The question addressed here is which of 8 crystals that contain barium reaches a formation energy of -0.46 eV/atom, allowing a deviation of 0.10 eV/atom. Candidates were calculated singly with LDA in VASP.

The known mean atomic masses of the candidates are as follows.

```
candidate	mean atomic mass (u)
Ba2Si2SnO8 (P4bm)	44.4
Ba2HfTiO6 (Pmm2)	59.7
Ba2Ca2Hf3TiO12 (P-4)	56.5
BaS (zinc blende)	84.7
Ba2HfSi2O8 (P4bm)	49.0
Ba2Sn2Te3Se3 (Cm)	113.2
BaAu5 (P6/mmm)	187.0
BaCdPF (P4/nmm)	74.9
```

In earlier results for crystals that contain barium, crystals with a higher mean atomic mass have mostly shown a higher formation energy. This observation is used to choose among the candidates.

The value obtained for Ba2HfTiO6, the starting candidate, is -3.69 eV/atom. To raise the result, a candidate with a higher mean atomic mass is needed. BaAu5, at 187.0 u, gives -0.45 eV/atom. Since the value is within the tolerance, this crystal is identified as the one sought, and no further candidates need to be examined.